Which of 14 crystals of space group R3m that contain sulfur has a Debye temperature of 291.00 K, within 5.00 K? We calculate the Debye temperature one candidate at a time with PBEsol in the unnamed plane-wave code. Each candidate's mean atomic mass, already known, appears in the table below.

| candidate | mean atomic mass (u) |
|---|---|
| Zn3CdSe2S2 | 66.3 |
| NaMoSO | 41.7 |
| Zn2Cd2TeS3 | 72.4 |
| Mg4CdSe2S3 | 46.4 |
| AlGa3Cd4As4S4 | 69.6 |
| Cd3HgTe3S | 119.1 |
| Zn3HgSeS3 | 71.5 |
| Cu3AsSe3S | 66.8 |
| Zn3CdSeS3 | 60.5 |
| Sn4Se7S | 88.3 |
| AgSbS2 | 73.4 |
| Mg2Zn3SeS4 | 45.2 |
| Cu3AsSeS3 | 55.1 |
| Zn5Cd2S7 | 55.4 |

Previous results for crystals of space group R3m that contain sulfur suggest that their Debye temperature mostly falls as the mean atomic mass rises, being lower where the mean atomic mass is higher. This relation guided which candidates were tried.

Starting with Zn3CdSe2S2, the calculated Debye temperature is 271.52 K. Since the result lies below the target, we turn to a crystal with a lower mean atomic mass, namely Zn3CdSeS3 (60.5 u), which yields 289.95 K. This crystal therefore meets the target of 291.00 K, which completes the search after two runs.